This brief records a search for the biaxial strain in the (0001) plane that brings the mean nearest-neighbour distance of LuYO3 (P3m1) to 2.2334 Å, to within 0.0020 Å, using PBE as implemented in VASP 6.6.1. The admissible settings are limited to -3, -2, -1 and 0 %.

The first run, at 0 %, gives 2.2601 Å. At this stage the result is too high. It is known that stretching a crystal usually moves its atoms apart. The search therefore moves to −1 %, where the value is 2.2460 Å.

A linear estimate from the last two results places the target near −1.9 %. At −2 %, the closest setting available, the value is 2.2322 Å. The target is thereby reached within the tolerance, which ends the search after a total of three runs.